Finding the biaxial strain in the (0001) plane at which Co3Ni4Cu3 (P3m1) reaches a given strain normal to the plane

Using r2SCAN in the unnamed code, we search for the biaxial strain in the (0001) plane at which the strain normal to the plane of Co3Ni4Cu3 (P3m1) lies within 0.100 % of -1.188 %. Only the settings -2, -1, +1 and +2 % are open to calculation, so the search proceeds over this list alone.

The first run, at -2 %, gives 1.162 %. So far the value is too high. Since a crystal that is stretched in a plane usually gets thinner across it, the next setting should lie on the side that corrects this, and we therefore try -1 %, which gives 0.582 %. A linear estimate from the last two points puts the target at roughly +2.1 %, so the next run is at +2 %, the nearest setting we can use. It yields -1.199 %. That is close enough to -1.188 % to meet the tolerance, and the search is therefore finished.